**Finding the strain along [11-20] under uniaxial stress at which SiC (P3m1) reaches a target uniaxial stress**

The question: at which strain along [11-20] under uniaxial stress does the uniaxial stress of SiC (P3m1) reach 5.673 GPa, within 0.800 GPa? We answer it with Tersoff calculations in LAMMPS 22 Jul 2025. The available settings are -1.6, -0.8, +0.8 and +1.6 %. No other values can be run.

First run: −0.8 %. Result: −4.048 GPa. So far the value is too low. Physics helps here: more stretching needs more tensile stress. The next run therefore uses +0.8 % and gives 3.978 GPa.

The last step went the right way, but not far enough. So we go further, to +1.6 %. This gives 7.871 GPa. The search ends without a match. The target of 5.673 GPa falls between the results for +0.8 % and +1.6 %. These are neighbouring settings, but both miss the tolerance. We report +0.8 %, which gives 3.978 GPa. Linear interpolation puts the target near +1.15 %.